**The pressure at which AlIr (CsCl type) reaches a set volume per atom**

The task is to find the pressure at which the volume per atom of AlIr (CsCl type) reaches 13.592 Å³, within 0.020 Å³. Calculations with PET-OMat-S in UPET 0.3.1 answer this. Calculations are available only at 0, 1.5, 3 and 6 GPa.

The starting point is 0 GPa. There the value is 13.694 Å³. A result that is too high calls for a change of setting. The change is chosen because pressure lowers the volume per atom. 1.5 GPa is taken next. It yields 13.605 Å³. The tolerance is met. The search took two runs in total.